We wanted to find the strain along [0001] under uniaxial stress at which Si5Ge3Sn2 (R3m) had a volume per atom of 23.166 Å³, give or take 0.030 Å³. For that we ran PBEsol in Quantum ESPRESSO. Only the settings -2.4, -1.2, 0, +1.2 and +2.4 % are admissible for the calculations.

We started at 0 % and got 23.488 Å³. At this point the value was too high. We knew that stretching a crystal usually gives it more volume, so we moved to −1.2 %, which gave 23.312 Å³. We drew a straight line through the last two points, which hit the target near −2.2 %. We ran at −2.4 %, the closest setting we had, and got 23.146 Å³. So we had hit the target within the tolerance and stopped.